Finding the thickness of a film with (110) faces that gives BP (zinc blende) a chosen mean nearest-neighbour distance

Using SevenNet-l3i5 in SevenNet 0.13.0, we look for the thickness of a film with (110) faces that brings the mean nearest-neighbour distance of BP (zinc blende) to 1.926 Å, within 0.002 Å. Here the calculation accepts only a few settings, namely 4.8, 8, 11.2 and 14.4 Å.

At 14.4 Å, our first run yields 1.939 Å.

Our first choice is the setting at one end of the range, and the result is too high. Only one side is left to search. We continue with 8 Å, which gives 1.926 Å. That value lies close enough to the target, 1.926 Å, and we stop after two runs.